Searching crystals that contain gallium for a chosen density

The question was which of 11 crystals that contain gallium reaches a density of 5.45 g/cm³ within 0.40 g/cm³, and we answered it by calculating one candidate at a time with PBEsol in GPAW. We already had the mean atomic mass of each candidate, listed here.

| candidate | structure | mean atomic mass (u) |
|---|---|---|
| AlGaAg2Te4 | P3m1 | 102.9 |
| AlGaIn2Te4 | I222 | 104.6 |
| Ga2GeS | I-42d | 61.0 |
| MnGaPt2 | Heusler | 128.7 |
| GaAgRe2 | P4/mmm | 137.5 |
| Li4Ga4Si3Ge | P-43m | 38.6 |
| GaP | R-3m | 50.3 |
| AlGaNi2 | P4/mmm | 53.5 |
| GaInAs2 | I-42d | 83.6 |
| Ga2Cd2BiSbS8 | C2 | 68.0 |
| HfGaNi2 | Heusler | 91.4 |

For crystals that contain gallium, earlier results show a higher density mostly where the mean atomic mass is higher, so this trend guides the search. For GaAgRe2, the first candidate, the density is 15.47 g/cm³. Too high, so a lower mean atomic mass was needed next. Ga2GeS, with a mean atomic mass of 61.0 u, yields 4.56 g/cm³. Joining the last two results by a straight line suggests a mean atomic mass of roughly 67.2 u. The closest remaining candidate is Ga2Cd2BiSbS8, at 68.0 u, which yields 4.52 g/cm³. Against the rule of thumb, Ga2Cd2BiSbS8 took the value further from the target, which shows that the mean atomic mass alone does not decide the outcome. The search went on. Since the result is too low, we chose GaInAs2, whose mean atomic mass is higher at 83.6 u, and obtained 5.46 g/cm³. This lies within the tolerance around the target of 5.45 g/cm³, so this crystal is the one sought, found after four runs.